### Finding a wanted formation energy among crystals that contain niobium

Which of 9 crystals that contain niobium has a formation energy of -3.1277 eV/atom, within 0.1000 eV/atom? We calculate the formation energy one candidate at a time with MACE-MPA-0 in MACE. Earlier work has given us the mean nearest-neighbour distance for all candidates, shown in the following table.

\begin{tabular}{lrr}
\hline
candidate & structure & mean nearest-neighbour distance (Å) \\
\hline
Ta3NbRu4 & Pmmm & 2.7323 \\
NbAl2Co & I-4m2 & 2.7045 \\
KNbO3 & cubic perovskite & 2.1965 \\
ZrHf2NbO8 & Amm2 & 2.0483 \\
NbCrSe4 & Cmmm & 2.4997 \\
NbWSi3Ge & Amm2 & 2.6398 \\
Ba2ScNbO6 & Amm2 & 2.1643 \\
Ta2Nb4C3N3 & Pm & 2.2354 \\
NbAlCuPt & F-43m & 2.7039 \\
\hline
\end{tabular}

Earlier results give us a hint for crystals that contain niobium. Those whose mean nearest-neighbour distance is larger mostly have a formation energy that is higher, so we pick candidates with that in mind.

The search begins with ZrHf2NbO8, which gives -3.3418 eV/atom.

With the result below the target, the next choice is Ba2ScNbO6, which has a larger mean nearest-neighbour distance of 2.1643 Å. Its result is -3.1729 eV/atom.

That lies close enough to -3.1277 eV/atom, so this is the crystal the search was meant to find.